**Looking through films that contain yttrium for a set surface energy**

Which of 11 films that contain yttrium has a surface energy of 0.97 J/m², within 0.03 J/m²? The surface energy is calculated with PET-OMat-S in UPET, one candidate at a time. For each candidate, the mean nearest-neighbour distance comes from earlier calculations. They are listed below.

```
candidate         crystal structure    film  mean nearest-neighbour distance (Å)
YAlSi(110)                     Cmcm  11.2 Å                                2.717
YAl2N3(110)                  Cmc2_1  15.0 Å                                1.939
LaY(10-10)                     R-3m   7.4 Å                                3.464
YAgPb(10-10)                  P-62m   6.5 Å                                2.973
Y2AlSi2Sn(010)                 C2/m   4.2 Å                                2.694
YScPb(100)                   I4/mmm   4.5 Å                                3.059
YScInN3(100)                   Imm2  10.0 Å                                2.176
Y2Ni2BiSb(11-20)                R3m   9.1 Å                                2.657
YCu2Ge2(100)                 I4/mmm   4.0 Å                                2.535
LiYAlSi2(100)                  Imm2   4.0 Å                                2.549
YScAlN3(11-20)                 P3m1   6.4 Å                                2.008
```

Earlier results for films that contain yttrium show a pattern. Those with a larger mean nearest-neighbour distance mostly have a lower surface energy. That helps steer the search.

We start with YScAlN3(11-20). The calculation gives 1.71 J/m². That is too high, so the next candidate should have a larger mean nearest-neighbour distance. The choice is YAgPb(10-10), whose mean nearest-neighbour distance is 2.973 Å. It gives 1.02 J/m². By a linear estimate, the target sits at a mean nearest-neighbour distance of about 3.043 Å. The best match left is YScPb(100), whose mean nearest-neighbour distance is 3.059 Å. The calculation gives 0.97 J/m². This crystal is the one the search was looking for.